# Setting the biaxial strain in the (001) plane to match a wanted volume per atom for ZrTi2NiSi4 (Pm)

Goal of this workflow: a volume per atom of 15.600 Å³ (within 0.010 Å³) for ZrTi2NiSi4 (Pm), reached by adjusting the biaxial strain in the (001) plane. Each run is a PET-OMat-S calculation in UPET. Only the following settings are available for runs: -3.6, -2.4, -1.2 and 0 %.

The first run, at 0 %, gives 15.653 Å³.

Running -1.2 % next gives 15.598 Å³. This setting was chosen because the value was too high and stretching a crystal usually gives it more volume.

That is close enough to 15.600 Å³, and the search ends after two runs.